**The band gap of Si2GeN4 (Pm) and the strain along [010] under uniaxial stress needed to reach a given value**

For Si2GeN4 (Pm), we look for the strain along [010] under uniaxial stress that brings the band gap to 3.99 eV, allowing a deviation of 0.02 eV, and we do so by running optB88-vdW calculations in SIESTA. Before these calculations were made, the crystal structures had been relaxed with a different method, LDA. In answering this, we are restricted to the settings at which a run can be made, namely -2, -1, 0, +1 and +2 %.

The search opens with a run at 0 %, which gives 3.91 eV. Since the result is too low and one point does not reveal the direction, we try -2 % next and obtain 4.07 eV.

Fitting a straight line to the last two points, we expect the target at about -1.0 %, so the next run is at -1 %, the nearest available setting. It yields 4.00 eV. The run at -1 % gives 4.00 eV, which meets the target, so we stop here after three runs.